# Selecting from films with (110) faces that contain oxygen by ionisation energy

Which of 9 films with (110) faces that contain oxygen has an ionisation energy of 5.799 eV, within 0.100 eV? To find out, we calculate the ionisation energy of one candidate after another with LAK in VASP. The crystal structures used here had been relaxed beforehand with PBE.

The following table lists the band gap of each candidate, taken from earlier calculations.

```json
[
  {"candidate": "Na2HgO2(110)", "crystal structure": "–", "film": "7 Å, Hg at the surface", "band gap (eV)": 2.36},
  {"candidate": "TaAlO4(110)", "crystal structure": "C2/m", "film": "3.6 Å", "band gap (eV)": 4.73},
  {"candidate": "GdVO4(110)", "crystal structure": "I4_1/amd", "film": "10.3 Å", "band gap (eV)": 3.10},
  {"candidate": "Y2Si2SeO6(110)", "crystal structure": "–", "film": "11 Å, Se at the surface", "band gap (eV)": 4.37},
  {"candidate": "MgO(110)", "crystal structure": "rock salt", "film": "4.5 Å", "band gap (eV)": 1.68},
  {"candidate": "NbNO(110)", "crystal structure": "I4_1md", "film": "8.4 Å", "band gap (eV)": 2.15},
  {"candidate": "Mg2SO(110)", "crystal structure": "P4/mmm", "film": "19.4 Å", "band gap (eV)": 3.87},
  {"candidate": "NaLaO2(110)", "crystal structure": "I4_1/amd", "film": "10.2 Å", "band gap (eV)": 2.25},
  {"candidate": "Na6HgPb2O6(110)", "crystal structure": "–", "film": "7 Å, Pb at the surface", "band gap (eV)": 1.45}
]
```

Earlier results for films with (110) faces that contain oxygen show that those with a larger band gap mostly have a higher ionisation energy. This guides the choice of the next candidate. We start with MgO(110), which gives 4.720 eV. Since the value is too low, the next candidate is Na2HgO2(110), with a larger band gap of 2.36 eV. Its result is 5.113 eV. A straight line through the last two results places the target at a band gap of about 3.55 eV. The closest remaining candidate is Mg2SO(110) (3.87 eV), which gives 5.856 eV. This crystal therefore meets the requirement, which completes the search.